Target: a surface energy of 0.43 J/m², within 0.06 J/m². Candidates: 11 films with (100) faces. Method: PET-OMAD-S+D3(BJ) in UPET, one crystal per run.

Earlier calculations give the following values of mean nearest-neighbour distance for the candidates:

| candidate | crystal structure | film | mean nearest-neighbour distance (Å) |
|---|---|---|---|
| ScGaN2(100) | Pmn2_1 | 6.7 Å | 1.92 |
| Al3Sb2P(100) | Imm2 | 8.4 Å | 2.44 |
| Mg3Zn2HgO6(100) | C2 | 14.7 Å | 1.96 |
| Sc5InN6(100) | C2/m | 20.5 Å | 2.19 |
| IrSbTe(100) | Pca2_1 | 6.4 Å | 2.58 |
| HfO2(100) | P4_2/nmc | 8.9 Å | 2.04 |
| Ag3PS4(100) | Pmn2_1 | 3.8 Å | 2.16 |
| ZnCdHgTe3(100) | Imm2 | 4.5 Å | 2.66 |
| Zn3Hg2Te5(100) | I-4m2 | 4.4 Å | 2.61 |
| Mg4CdS5(100) | I-4m2 | 8.1 Å | 2.39 |
| AlInP2(100) | Pmn2_1 | 6.0 Å | 2.37 |

We rely on a trend seen earlier for films with (100) faces: where the mean nearest-neighbour distance is larger, the surface energy is mostly lower. This helps decide which candidate comes next.

Run 1: Al3Sb2P(100), giving 0.92 J/m². To bring the value down toward the target, we try a larger mean nearest-neighbour distance. ZnCdHgTe3(100), at 2.66 Å, gives 0.42 J/m². That meets the requirement, and this crystal is the one the search was after. The search took two runs.